Determination of the pressure at which MgSiAs2 (I-42d) attains a target lattice parameter c

The pressure at which the lattice parameter c of MgSiAs2 (I-42d) reaches 10.6543 Å, within 0.0080 Å, was sought by calculations at the r2SCAN level with the unnamed plane-wave code. For this search, computations are limited to the settings 0, 0.5, 1 and 2 GPa.

A first calculation was made at 2 GPa, yielding 10.5336 Å. A value that is too low has been obtained up to this point. Since pressure usually shortens the lattice parameters, the setting 1 GPa is selected next, and the result is 10.6127 Å.

A linear estimate from the two most recent runs gives about 0.47 GPa. Since 0.5 GPa is the nearest available setting, it was used. The result was 10.6524 Å. With 10.6524 Å at 0.5 GPa, the target of 10.6543 Å is met. The search required three runs.